Using GPAW with PBEsol, we search for the strain along [111] under uniaxial stress at which the minimum direct gap of BaSrTi2O6 (Fm-3m) equals 1.76 eV, allowing 0.01 eV. Runs can be performed at -4.5, -3, -1.5 and 0 %, but not at any intermediate setting.

The first calculation, at 0 %, yields 1.81 eV.

A value that is too high at an end setting leaves only one direction open. Moving that way, we try -1.5 % next and find 1.76 eV. This is within the tolerance, so the search ends here after two runs.